For ZrTiO4 (Pmma) we seek the share of Ti replaced by Sn that brings its mean nearest-neighbour distance to 2.056 Å, allowing a tolerance of 0.003 Å. The calculations are run with r2SCAN in the unnamed plane-wave code. Runs are available at 0, 25, 50, 75 and 100 % only, so the answer must be sought among these settings.

At 25 % the calculation gives 2.025 Å. The result falls short of the target, and one run gives no sense of direction, so the next trial is at 0 %. It returns 2.011 Å.

The straight line through the last pair of points crosses the target at about 80 %, so the next run is at 75 %, the nearest setting. It yields 2.055 Å. We are within the tolerance, so the search is complete.